Searching crystals of space group Pmmm for a target Fermi velocity

The goal is to find, among 10 crystals of space group Pmmm, one with a Fermi velocity of 3.060 ×10⁵ m/s ± 0.090 ×10⁵ m/s. Each candidate is calculated with PBEsol in GPAW 26.7.0. The volume per atom of each candidate is known from earlier calculations:

```
candidate  volume per atom (Å³)
FeCo3                     10.71
ZrWSi2                    15.74
InCuAgRu                  15.27
AlCoNiIr                  12.04
TiMnGa2                   14.13
FeCoPdIr                  12.73
CoNiSiGe                  11.48
Mn2PdPt                   14.50
CoRuWMo                   13.56
NbCoAgRu                  14.09
```

The choice of candidate follows a trend seen in earlier results for crystals of space group Pmmm: a larger volume per atom mostly comes with a higher Fermi velocity.

The first candidate is InCuAgRu, with a Fermi velocity of 3.356 ×10⁵ m/s.

Since the value is too high, we choose Mn2PdPt, whose volume per atom is smaller at 14.50 Å³. The result is 5.171 ×10⁵ m/s.

Contrary to the rule of thumb, Mn2PdPt moved the result away from the target. The volume per atom alone does not decide. Since the value is too high, we choose AlCoNiIr, whose volume per atom is smaller at 12.04 Å³. The result is 2.500 ×10⁵ m/s.

The last two results, on a straight line, reach the target at a volume per atom of about 12.56 Å³. We take FeCoPdIr (12.73 Å³), the nearest remaining, and get 3.034 ×10⁵ m/s.

This is the crystal the search was looking for.